Finding the pressure that gives TiSiSn2O8 (P3m1) a target change in volume per atom

We ask at which pressure the change in volume per atom of TiSiSn2O8 (P3m1) reaches −1.9 %, within 0.1 %. We answer this with PBEsol calculations in the unnamed code. Calculations are available only at 1, 2, 3 and 4 GPa.

At 3 GPa, the first calculation yields −2.9 %. This value is too low. One run does not show the direction, so we try 2 GPa. It gives −2.0 %. This is within the tolerance, so no further run is needed.